## Which biaxial strain in its plane gives WMo2S6 (single layer) the wanted minimum direct gap

Using rev-vdW-DF2 in CP2K 2026.2, I searched for the biaxial strain in its plane at which WMo2S6 (single layer) has a minimum direct gap of 1.614 eV, to within 0.010 eV. The available runs cover 0, +0.8, +1.6 and +2.4 % and nothing in between.

The first run, at +2.4 %, gives 1.534 eV. My first run used a setting at one end of the available range, and the value came out too low. That left only the settings on one side. I ran +1.6 % next, and it gave 1.614 eV. This result meets the target within the tolerance, and two runs were enough.